Screening of point defects in crystals that contain sulfur for a target change in volume per atom

One of 8 point defects in crystals that contain sulfur is to be identified whose change in volume per atom comes to 1.0 %, within 0.2 %. The candidates are calculated in turn with PET-OMat-S+D3(BJ) in UPET 0.3.1. Values of the distance to the site's neighbours are available for every candidate from prior calculations. They are given in the table.

```
candidate	crystal structure	defect	mean distance to neighbours (Å)
MgZnCdS3	P3m1	Te-doped, cell of 24 atoms	2.77
BiSbS2I2	Pmc2_1	Sn-doped, cell of 24 atoms	2.72
Sn4SeS7	Pm	Sb-doped, cell of 24 atoms	2.66
ZnCd2S3	P3m1	Ga-doped, cell of 24 atoms	2.40
Mo2TeSe2S	P3m1	25% As	2.56
BaS	I4/mmm	25% Sb, +1% biaxial strain in the (001) plane	3.31
In4TeSe2S	P3m1	Br-doped, cell of 32 atoms	2.85
Zr2HfS6	P-3m1	Ti-doped, cell of 36 atoms	2.46
```

For point defects in crystals that contain sulfur, previous calculations indicate that the change in volume per atom is mostly larger where the distance to the site's neighbours is larger. The candidates are selected on this basis. The first candidate is Mo2TeSe2S with 25% As, whose change in volume per atom comes out as -0.9 %. The value lies below the target. Choosing a larger distance to the site's neighbours, the next candidate is Br-doped In4TeSe2S at 2.85 Å, giving 0.9 %. The crystal sought has thereby been found, after two runs in total.